### Screening cadmium-doped crystals for their substitution energy

We look among 11 cadmium-doped crystals for one with a substitution energy of 3.2 eV, within 0.1 eV. The substitution energy is calculated with PBE in VASP, one candidate after another.

Earlier calculations provide the distance to the site's neighbours of every candidate. These values are collected in the following table.

```
candidate    crystal structure                      defect  mean distance to neighbours (Å)
GaInO3                P6_3/mmc  Cd-doped, cell of 30 atoms                             2.19
GaInSb2                  P-4m2  Cd-doped, cell of 32 atoms                             2.83
NaPd3O4                  Pm-3n  Cd-doped, cell of 32 atoms                             2.44
ZnHg2Te3                  Imm2  Cd-doped, cell of 30 atoms                             2.86
AlInSbP                   P3m1  Cd-doped, cell of 36 atoms                             2.70
La2Mg17               P6_3/mmc  Cd-doped, cell of 38 atoms                             3.23
Al2GaN3                   P3m1  Cd-doped, cell of 48 atoms                             2.16
In4AsP3                    R3m  Cd-doped, cell of 32 atoms                             2.58
LiAgF2                   I-42d  Cd-doped, cell of 32 atoms                             2.22
Ta2Ag2Te3S3               Amm2  Cd-doped, cell of 30 atoms                             2.67
Al3Ga3PN5                 P3m1  Cd-doped, cell of 36 atoms                             2.24
```

To guide the choice, we rely on earlier results for cadmium-doped crystals: in these, a larger distance to the site's neighbours is mostly found together with a lower substitution energy. The search opens with Cd-doped ZnHg2Te3, which gives 0.0 eV. The result lies below the target, and we therefore turn to a crystal with a smaller distance to the site's neighbours: Cd-doped GaInO3, whose distance to the site's neighbours is 2.19 Å. It gives 3.6 eV. From a straight line through the two latest results, the target should be near a distance to the site's neighbours of 2.26 Å. The nearest candidate left is Cd-doped Al3Ga3PN5, at 2.24 Å, with a result of 1.2 eV. To raise the value, the next candidate is Cd-doped LiAgF2, with a smaller distance to the site's neighbours, namely 2.22 Å. Its result is 2.9 eV. At this point the search has come up empty. Read through the rule that steered the search, the results so far suggest that the crystal we want should have a distance to the site's neighbours between 2.19 Å and 2.22 Å. None of the candidates we have not yet tried has a value in that window. Of all the crystals computed, Cd-doped LiAgF2 came closest, at 2.9 eV.